**Finding the biaxial strain in the (001) plane that gives Pt3W (I4/mmm) a target volume per atom**

At what biaxial strain in the (001) plane does Pt3W (I4/mmm) reach a volume per atom of 15.220 Å³, to within 0.020 Å³? Calculations with PBE in the unnamed code can settle this. You can't pick an arbitrary value here. Runs are possible only at -2.25, -1.5, -0.75 and 0 %.

I started at 0 %, which gives 15.508 Å³. At this point the result is too high. The physics helps here: stretching a crystal usually gives it more volume. So -0.75 % is the sensible next step, and it returns 15.413 Å³.

A straight line through the last two runs reaches the target at about -2.27 %. The nearest available setting is -2.25 %, which gives 15.207 Å³. The result is within the tolerance around the target, which ends the search after three runs.